### Tuning the volume per atom of BP (zinc blende) through the strain along [110] under uniaxial stress

For BP (zinc blende), the strain along [110] under uniaxial stress is varied until the volume per atom reaches 11.81 Å³ within 0.01 Å³, with each run calculated by GFN1-xTB in tblite. The choice is limited to -3, -2, -1 and 0 %, because runs were possible only at these settings.

A first run at 0 % results in 11.97 Å³.
Up to this point the value was too high. It is known that stretching a crystal usually gives it more volume, so the search moved to -2 % and obtained 11.81 Å³.
The difference from the target is within the tolerance, and the search was complete after two runs.